**Formation energy of TiO2 (P6_222) as a function of share of Ti replaced by Sn**

Target: a formation energy of -1.29 eV/atom ± 0.09 eV/atom for TiO2 (P6_222), by adjusting the share of Ti replaced by Sn. Calculations: PBEsol, VASP. Runs are restricted to 0, 33.3, 66.7 and 100 %, and no other settings can be requested.

A first run at 0 % yields -3.04 eV/atom.

Since the first run already sat at the end of the range and fell short of the target, only settings on one side are left. Next is 66.7 %: -1.89 eV/atom.

The last step went the right way but not far enough, so the next run is at 100 %. It gives -1.29 eV/atom.

This is within the tolerance, so the search ends.